# How share of Zr replaced by Ti controls the lattice parameter c of ZrHfCN (P3m1)

At what share of Zr replaced by Ti does the lattice parameter c of ZrHfCN (P3m1) reach 5.408 Å, within 0.010 Å? Calculations with PET-OMAD-S in UPET 0.3.1 answer this. Each run must use one of the listed settings. These are 0, 33.3, 66.7 and 100 %.

The first run, at 100 %, gives 5.260 Å. The first run used the setting at one end of the range. Its result was too low. Only settings on one side remain, so 66.7 % comes next. It gives 5.339 Å. A straight line through the last two runs reaches the target near 38 %. The closest available setting is 33.3 %. It gives 5.414 Å. Close enough. The target of 5.408 Å is reached, and the search ends after three runs.